The target is a transverse speed of sound of 2.79 km/s, within 0.05 km/s. The candidates are 15 crystals that contain zinc. Each run uses PET-OMAD-S in UPET 0.3.1 on one candidate.

Each candidate appears below with its known mean atomic mass.

\begin{tabular}{lrr}
\hline
candidate & structure & mean atomic mass (u) \\
\hline
Zn5Te2Se3 & R3m & 81.90 \\
MgZn2TeSe2 & P3m1 & 73.43 \\
Zn4TeSeS2 & I-42m & 66.53 \\
K6ZnCdH10 & I-42m & 23.47 \\
ZnCdHgTe3 & Cm & 126.86 \\
ZnCd3Hg4Te8 & Cm & 139.11 \\
ZnHgSiS4 & I-4 & 60.33 \\
Zn2Cd3HgSe6 & Cm & 95.20 \\
VZn3 & Cu3Au type & 61.77 \\
Zn2SO & P-4m2 & 44.70 \\
ZnHgS2 & P4/mmm & 82.52 \\
MgZn4S5 & R3m & 44.61 \\
Mg3ZnTe4 & P-43m & 81.09 \\
HgZnTe2 & P-4m2 & 130.29 \\
Zn3CdTe4 & P-43m & 102.37 \\
\hline
\end{tabular}

For crystals that contain zinc, earlier results link mean atomic mass and transverse speed of sound. A higher value of one mostly comes with a lower value of the other. The choice of candidates follows this.

A first calculation for Zn3CdTe4 yields a transverse speed of sound of 1.94 km/s.

This result is too low. A crystal with a lower mean atomic mass is therefore next. This is MgZn4S5, with a mean atomic mass of 44.61 u. It gives 2.76 km/s.

The target of 2.79 km/s is reached within the tolerance. This crystal is the answer, found after two runs.